## The density of Sb2As2Te3S3 (C2/m) as a function of share of S replaced by Se

Using PBE+D3(BJ) in the unnamed code, we search for the share of S replaced by Se that gives Sb2As2Te3S3 (C2/m) a density of 5.63 g/cm³, within 0.03 g/cm³. Calculations were possible only at 0, 33.3, 66.7, 83.3 and 100 %.

The first run, at 66.7 %, gives 6.06 g/cm³. This is too high, but a single point does not show the direction, so we make a second run at 100 %. The result is 6.24 g/cm³. The last step went the wrong way, so we go to the other side, to 33.3 %. It gives 5.81 g/cm³. A linear estimate from the last two runs puts the target near 5 %, so we run at 0 %, the closest setting available, and get 5.65 g/cm³. That is close enough to the target of 5.63 g/cm³, and the search stops after four runs.

Below is the full list of runs from this part of the work, in chronological order.

| share replaced (%) | density (g/cm³) |
|---|---|
| 66.7 | 6.06 |
| 100 | 6.24 |
| 33.3 | 5.81 |
| 0 | 5.65 |